For GaSe (P6_3mc), the aim is to find the biaxial strain in the (0001) plane at which the minimum direct gap becomes 1.32 eV, within 0.06 eV. This was done with r2SCAN+D3(BJ)-ATM, using the unnamed code. I should say that runs are possible at -2.4, -1.2, 0, +1.2 and +2.4 % and at nothing in between.

The first run was at 0 %, with a result of 1.49 eV. That is too high, and from one run alone it isn't clear which way to go, so the second run was at −1.2 %. It gave 1.80 eV. Drawing a straight line through the last two results puts the target at roughly +0.7 %. The closest setting I could use was +1.2 %, and it gave 1.19 eV. Neither 0 % nor +1.2 % gives a result within the tolerance, although they are neighbouring settings and 1.32 eV lies between their results. Of the two, +1.2 % comes closest, at 1.19 eV. Drawing a straight line between the two results puts the target at about +0.7 %.